I looked for the strain along [010] under uniaxial stress that brings the volume per atom of TiSi2 (Cmcm) to 14.240 Å³, within 0.010 Å³, using PBE in VASP and trying one setting after another. Bear in mind that the calculations can be set up at -3, -2, -1 and 0 % and at no other settings.

I started at 0 % and got 14.335 Å³.
Since the value was too high and stretching a crystal usually gives it more volume, the sensible next step was -2 %. It gave 14.141 Å³.
Drawing a straight line through the last two results puts the target at roughly -1.0 %. The closest setting I could use was -1 %, and there the result was 14.238 Å³.
Since this lies within the tolerance, the search was complete after three runs.